**Which pressure sets the volume per atom of CO2 (rutile) to a given value**

Calculations with rVV10 in the unnamed plane-wave code were used to find the pressure at which the volume per atom of CO2 (rutile) is 11.4 Å³, within 0.1 Å³. The setting can only take the values 0, 1, 2 and 4 GPa.

First run, at 1 GPa: 12.9 Å³.

The last value is too high, and pressure lowers the volume per atom. The next setting is therefore 4 GPa, with a result of 11.4 Å³. That is within the tolerance of the target, so the search stops here after two runs.